### Density of Al4Cu (Ccce) as a function of pressure

Calculations with PBEsol in the unnamed plane-wave code were run to find the pressure that brings the density of Al4Cu (Ccce) to 3.639 g/cm³, within 0.020 g/cm³. Calculations can only be run at 0, 2.5, 5, 7.5 and 10 GPa.

With the first setting, 0 GPa, the value is 3.445 g/cm³. It is known that pressure raises the density. As the current value is too low, the next setting is 5 GPa, and it gives 3.638 g/cm³. That is close enough to 3.639 g/cm³, so the search stops after two runs.